# Films that contain palladium: looking for a chosen work function

The question now is which of 12 films that contain palladium has a work function of 4.73 eV, to within 0.06 eV. I calculate the work function with LDA in GPAW, one candidate at a time.

From earlier calculations I already know the mean nearest-neighbour distance of each candidate:

| candidate | crystal structure | film | mean nearest-neighbour distance (Å) |
|---|---|---|---|
| LaGa3Pd(100) | I-4m2 | 8.5 Å | 2.5919 |
| NiPd(0001) | – | 8 Å, Pd at the surface | 2.4100 |
| Li2AgPd(110) | Heusler | 6.3 Å | 2.5053 |
| NiPdSiGe(010) | Pmn2_1 | 11.1 Å | 2.3355 |
| ZnPd(11-20) | R-3m | 7.1 Å | 2.5193 |
| MnPdGe(10-10) | P-62m | 10.0 Å | 2.5039 |
| Al4Cu2AgPd(110) | – | 8 Å, Pd at the surface | 2.5175 |
| PdPtSe2S2(010) | P2_1/c | 8.3 Å | 2.2956 |
| Rb2PdTe2(100) | Immm | 8.0 Å | 2.8733 |
| NiPdSi2(010) | Pmn2_1 | 16.0 Å | 2.3117 |
| CoPd(10-10) | P-3m1 | 6.8 Å | 2.4357 |
| PdSe2(100) | Pa-3 | 12.4 Å | 2.4492 |

Among films that contain palladium, a larger mean nearest-neighbour distance has mostly gone with a smaller work function in earlier results, so I let that steer the search. I start with NiPdSi2(010), whose work function comes out at 4.97 eV. The result is too high. The next candidate should have a larger mean nearest-neighbour distance, so I take NiPd(0001), with 2.4100 Å, and obtain 5.54 eV. Contrary to what the rule of thumb suggests, NiPd(0001) is further from the target than before. The mean nearest-neighbour distance alone does not settle the matter, so I go on. Since the value lies above the target, I choose a crystal with a larger mean nearest-neighbour distance. This is LaGa3Pd(100) (2.5919 Å), which gives 3.93 eV. A linear estimate from the last two runs gives a mean nearest-neighbour distance of about 2.5015 Å. The closest candidate still available is MnPdGe(10-10), at 2.5039 Å, and it comes out at 4.83 eV. From a linear estimate based on the last two results, the target should lie near a mean nearest-neighbour distance of 2.5137 Å. The closest remaining candidate is Al4Cu2AgPd(110) (2.5175 Å). It gives 4.73 eV. This is close enough to the target of 4.73 eV, so I stop here with this crystal after five runs.